Calculations with PBEsol in FLEUR MaX-R8.1 were used to determine the biaxial strain in the (001) plane for which NbInO4 (Cmmm) reaches a minimum direct gap of 2.100 eV, within 0.010 eV. The available runs are restricted to -1, 0, +1 and +2 %, and intermediate settings were not computed.

The first run, at 0 %, gives 2.041 eV. Since the value is too low and one run cannot tell which way to go, we checked +2 % as well and found 1.910 eV.

The last two runs, joined by a straight line, suggest roughly −0.9 %, and the nearest setting we could use, −1 %, yields 2.107 eV. With this the target of 2.100 eV is met within the tolerance, and the search is complete.